### Screening films with (010) faces that contain gold for a required surface energy

Target: a surface energy of 1.016 J/m², within 0.030 J/m². Candidates: 8 films with (010) faces that contain gold. Method: EAM in LAMMPS, one crystal per run.

Previous calculations provide the mean nearest-neighbour distance for every candidate:

```
candidate,crystal structure,film,mean nearest-neighbour distance (Å)
AgAu(010),Pmmn,10.1 Å,2.80
AgAu2Pt3(010),Amm2,4.2 Å,2.62
AgAu3Pd2(010),C2/m,12.8 Å,2.75
AgAu2(010),Immm,10.2 Å,2.80
CuAu(010),C2/m,13.7 Å,2.65
AgAu3(010),C2/m,4.3 Å,2.67
Ni2AgAu(010),C2/m,6.9 Å,2.56
AgAuPt2(010),C2/m,8.4 Å,2.66
```

For films with (010) faces that contain gold, previous results indicate that the surface energy mostly falls as the mean nearest-neighbour distance rises: a larger mean nearest-neighbour distance tends to mean a lower surface energy. The choice of candidate follows this trend.

1. We start with Ni2AgAu(010). It gives 1.327 J/m².
2. Too high. We move to a crystal with a larger mean nearest-neighbour distance, namely CuAu(010) (2.65 Å), which gives 1.454 J/m².
3. CuAu(010) went the wrong way, contrary to the rule of thumb. Clearly the mean nearest-neighbour distance does not decide everything here, and we carry on. Since the value is too high, the next choice is AgAu(010), whose mean nearest-neighbour distance of 2.80 Å is larger. It yields 1.031 J/m².

This is close enough to the target, and the search among the candidates ends here after three runs.